Search over biaxial strain in the (001) plane for a target minimum direct gap of PbTiO3 (I4/m)

The question addressed is at which biaxial strain in the (001) plane the minimum direct gap of PbTiO3 (I4/m) reaches 2.675 eV, within 0.010 eV. This is answered by r2SCAN calculations in VASP. Calculations can be carried out only at the following settings: 0, +1.2, +2.4 and +3.6 %.

A first run was made at +2.4 %, giving 2.745 eV. The result is too high. Since one run does not show which way to go, a second run was made at +3.6 %, giving 2.814 eV. Drawing a straight line through the last two results gives about +1.2 % for the target. At +1.2 %, the nearest setting available, 2.679 eV was found. The result lies within the tolerance of the target, and no further runs are made. In total, three runs were required.